Minimum direct gap across crystals of space group P-3m1: search for a target value

Which of 15 crystals of space group P-3m1 has a minimum direct gap of 3.5 eV, within 0.1 eV? We calculate the minimum direct gap for one candidate at a time with r2SCAN+rVV10 in the unnamed code.

For each candidate, earlier calculations supply the formation energy, shown in the table that follows.

```
candidate   formation energy (eV/atom)
Ga2Ge2O5                       -1.2682
NiPtO4                         -0.6630
HfSnSe4                        -0.9928
YIn2N3                         -0.6947
ZrHf2Pb3O9                     -2.7631
Sr3CaNb2O9                     -3.2438
ZrSnSe4                        -1.0085
YGa2N3                         -0.7166
Hf3SnS8                        -1.5626
YAl2N3                         -1.4247
Sr3Nb2ZnO9                     -3.0627
CdSb4Te7                       -0.1807
Sc2Ge2Te5                      -0.7675
La2O3                          -3.7401
Zr3SnPb2O9                     -2.6536
```

The choice follows a trend in earlier results for crystals of space group P-3m1: where the formation energy is higher, the minimum direct gap is mostly smaller.

A calculation on ZrHf2Pb3O9 opens the search and returns 2.9 eV. The result lies below the target. We move to a lower formation energy and take Sr3CaNb2O9 (-3.2438 eV/atom), which yields 3.5 eV. This crystal matches the target of 3.5 eV, so no further candidate is needed.